**Searching among crystals of space group R3 that contain oxygen for a chosen elastic constant C11**

We search 14 crystals of space group R3 that contain oxygen for one with an elastic constant C11 of 266.83 GPa, give or take 10.00 GPa, running MACE-MPA-0+D3(BJ) in MACE for one candidate at a time.

Earlier calculations supply the mean nearest-neighbour distance of the candidates. They appear in the following table.

```
candidate      mean nearest-neighbour distance (Å)
Lu3GaO6                                     2.0776
KLiNb2O6                                    1.9970
LaScAlBiO6                                  2.0358
ScGa3O6                                     1.9501
LuAl2GaO6                                   1.9178
Sc4Al2GaInO12                               1.9611
MgZnSi2O6                                   1.8184
SnSb2O6                                     2.0476
Y2GaInO6                                    2.0923
Al3InO6                                     1.8974
MgZnGe2O6                                   1.9092
MgZnSn2O6                                   2.0472
Li2TiTeO6                                   1.9294
YGaIn2O6                                    2.0730
```

For crystals of space group R3 that contain oxygen, earlier results link a larger mean nearest-neighbour distance to a lower elastic constant C11 in most cases. That guides which candidate comes next. The calculation for MgZnSn2O6, our first pick, gives 283.88 GPa. That is too high, so we move to a crystal with a larger mean nearest-neighbour distance: YGaIn2O6, at 2.0730 Å. It gives 267.21 GPa. That settles it. This crystal is the one sought, found after two runs.